## Protocol: finding a chosen lattice parameter a within a set of crystals of space group R3m

This experiment searches 15 crystals of space group R3m for a lattice parameter a of 3.53 Å, allowing 0.04 Å either way. Each candidate is calculated separately with r2SCAN+rVV10+SOC, using the unnamed plane-wave code. For every candidate, the mean atomic mass is known in advance:

<table>
<tr><th>candidate</th><th>mean atomic mass (u)</th></tr>
<tr><td>Zn4PbSe5</td><td>86</td></tr>
<tr><td>TiSi8SnC10</td><td>26</td></tr>
<tr><td>InSbTe2Se</td><td>114</td></tr>
<tr><td>Sc2GeTe4</td><td>96</td></tr>
<tr><td>MoSe2</td><td>85</td></tr>
<tr><td>MoTe2</td><td>117</td></tr>
<tr><td>ZnPbTeSe</td><td>120</td></tr>
<tr><td>Cd2TeSe</td><td>108</td></tr>
<tr><td>GeBi2Te4</td><td>143</td></tr>
<tr><td>InBiTe2Se</td><td>132</td></tr>
<tr><td>Zn4PbTe5</td><td>111</td></tr>
<tr><td>In2GeTe4</td><td>116</td></tr>
<tr><td>ReTeS</td><td>115</td></tr>
<tr><td>GeSb2Te4</td><td>118</td></tr>
<tr><td>InSbTe2S</td><td>105</td></tr>
</table>

For crystals of space group R3m, earlier results suggest that the mean atomic mass and the lattice parameter a mostly rise together. Candidates with a higher mean atomic mass are therefore expected to have a larger lattice parameter a.

ReTeS is calculated first, and its lattice parameter a is 3.29 Å.

Since the value is too low, the next crystal should have a higher mean atomic mass. The choice is ZnPbTeSe, at 120 u, and it yields 4.25 Å.

Since the value is too high, the next crystal should have a lower mean atomic mass. The choice is MoTe2, at 117 u, and it yields 3.55 Å.

This crystal is the one that was looked for, so the search ends here.